A search was made among 9 crystals of space group Pm-3m for a maximum zone-centre phonon frequency without LO shift of 1327.7 cm⁻¹, within 50.0 cm⁻¹, with each candidate calculated in turn using CHGNet 0.3.0 in the chgnet package.

The table below gives the known mean atomic mass of each candidate.

```
candidate  mean atomic mass (u)
Pb4Se3S                  137.22
SrB6                      21.78
CsK3Cl4                   49.00
CaB6                      14.99
BaB6                      28.88
Sn4Se3S                   92.98
Zn4Se3S                   66.31
YB6                       21.97
LaB6                      29.11
```

Earlier work on crystals of space group Pm-3m had shown a general tendency for a higher mean atomic mass to accompany a lower maximum zone-centre phonon frequency without LO shift, and the search followed this tendency.

For Zn4Se3S, the first candidate, the calculated maximum zone-centre phonon frequency without LO shift was 119.6 cm⁻¹. Being too low, the result led to the choice of CaB6, a crystal with a lower mean atomic mass of 14.99 u, which yielded 1319.7 cm⁻¹. With this result the search was complete, as the crystal met the target.